We sought the share of Hf replaced by Zr at which HfSe2 (CdI2 type) had a lattice parameter c of 6.052 Å, within 0.003 Å, and answered the question with PBE+D3(BJ) in the unnamed code. No settings other than 0, 33.3, 66.7 and 100 % could be used for the runs.

At 33.3 %, the first calculation yielded 6.071 Å. The value was too high. Since one run alone did not indicate the direction, a second one followed at 0 %, giving 6.088 Å.

A straight line through the last two runs reached the target at about 71 %. The nearest available setting was 66.7 %, which gave 6.054 Å. The result was therefore close enough to the target of 6.052 Å, and no further runs were made.

The complete record of runs, in the order in which they were made, is given in the following table.

```
share replaced (%)  c (Å)
33.3                6.071
0                   6.088
66.7                6.054
```